We search for the biaxial strain in the (001) plane that brings the minimum direct gap of GeO2 (rutile) to 1.127 eV, allowing 0.008 eV, using PBE in VASP 6.6.1. Runs are possible only at 0, +0.75, +1.5 and +2.25 %, so the answer is limited to these settings.

The first run, at 0 %, gives 1.201 eV. Run one was made at the edge of the available settings. Its value was too high, which leaves settings on one side only. Setting +0.75 % comes next and gives 1.152 eV.

Going further in the same direction, the run at +2.25 % gives 1.084 eV. The straight line through the last two results meets the target at roughly +1.30 %. Running at the nearest setting, +1.5 %, gives 1.112 eV. Neither +0.75 % nor +1.5 % meets the tolerance, although the target of 1.127 eV lies between their results and the two settings are neighbours. The closest result is 1.112 eV, from +1.5 %. Drawing a straight line between both results gives about +1.22 % for the target.

The runs from this report are summarised below in the order they were made.

```
strain (%),minimum direct gap (eV)
0,1.201
0.75,1.152
2.25,1.084
1.5,1.112
```